I ran PBEsol in Quantum ESPRESSO 7.5 to find the biaxial strain in the (110) plane at which Ba2HfTiO6 (P4/mmm) reaches a band gap of 2.285 eV. The tolerance was 0.004 eV. I can only run it at -3.6, -2.4, -1.2 and 0 %.

I started at 0 %. That gives 2.368 eV.
Since the first run already used a setting at the end of the range, there was nowhere to go but back. Its value had been too high. I moved to −2.4 %. That run gives 2.316 eV.
The linear estimate from the last two runs is about −3.8 %. I used −3.6 %, the closest setting, and got 2.285 eV.
That is within the tolerance, so the search stops here.